The aim was to find, among 10 crystals that contain tellurium, a crystal whose density is 5.69 g/cm³ to within 0.10 g/cm³. Each candidate was calculated separately using r2SCAN in the unnamed plane-wave code. Below, the candidates are listed with their mean atomic mass, known in advance.

| candidate | structure | mean atomic mass (u) |
|---|---|---|
| AlAuTe2 | R-3m | 120 |
| ZrCdCu2Te4 | Aem2 | 105 |
| ZnAu2SnTe4 | I-42m | 136 |
| Mg2Cd2Te3S | Cm | 86 |
| TlCuTe2 | I-42d | 131 |
| CuPbTe2 | P4/nmm | 131 |
| Y4As2Te3 | P-43m | 99 |
| Zn5TeSe2S2 | Imm2 | 68 |
| MgTe | R3m | 76 |
| CdHgTeS | R3m | 118 |

Among crystals that contain tellurium, a higher mean atomic mass has generally gone together with a higher density in earlier results. The selection here is guided accordingly.

1. The calculation for Mg2Cd2Te3S, the first candidate, gives 4.55 g/cm³.
2. The value is too low. Moving to a higher mean atomic mass, the next candidate was ZrCdCu2Te4, with 105 u, and it gave 5.75 g/cm³.

This is the crystal in question, and the search ends after two runs.